## Search over pressure for a chosen lattice parameter b of CaSi (Cmcm)

This section looks for the pressure that gives CaSi (Cmcm) a lattice parameter b of 10.278 Å, within 0.020 Å. All runs use PBEsol in VASP. Calculations are available only at 0, 2, 4, 6 and 8 GPa.

At 0 GPa, the first run gives 10.668 Å. A result that is too high calls for a change of setting. The change is chosen because pressure usually shortens the lattice parameters. 4 GPa is taken next. It yields 10.438 Å. A linear estimate gives about 6.8 GPa. The run is made at 6 GPa, as close as the settings allow. The result is 10.347 Å. By a straight line through the last two results, the target lies at about 7.5 GPa. Of the available settings, 8 GPa is nearest. It yields 10.268 Å. The tolerance is met. The search took four runs in total.